The target is a formation energy of -0.82 eV/atom, within 0.08 eV/atom. There are 11 crystals that contain tantalum to choose from. Candidates are calculated one by one, using PBE in Quantum ESPRESSO.

For each candidate, the mean nearest-neighbour distance has already been calculated. The values are collected below.

| candidate | structure | mean nearest-neighbour distance (Å) |
|---|---|---|
| TaAgO3 | R-3c | 2.0953 |
| Li2TaNbSe6 | R3 | 2.5157 |
| NaLiTa2O6 | Cmmm | 2.0857 |
| TaAl2Ru3 | P4/mmm | 2.6430 |
| TaWN2 | P-3m1 | 2.2089 |
| TaNbWSi6 | I4mm | 2.6553 |
| TaNb2CN2 | P-6m2 | 2.2286 |
| Ta2NbC3 | Immm | 2.2318 |
| Ta2Cr3CN4 | P3m1 | 2.0928 |
| Ca2TaAlO6 | P4/mmm | 2.0495 |
| TaAlRu2 | P4/mmm | 2.6714 |

The choice is guided by earlier results. In crystals that contain tantalum, the mean nearest-neighbour distance and the formation energy mostly rise together. A larger mean nearest-neighbour distance points to a higher formation energy.

1. NaLiTa2O6 is calculated first. The result is -2.63 eV/atom.
2. This lies below the target. A larger mean nearest-neighbour distance should help. TaAl2Ru3 is taken next, with a mean nearest-neighbour distance of 2.6430 Å. The result is -0.66 eV/atom.
3. That is too high. So the next crystal should have a smaller mean nearest-neighbour distance. The choice is Li2TaNbSe6, with a mean nearest-neighbour distance of 2.5157 Å. It gives -0.76 eV/atom.

This is the crystal we were looking for.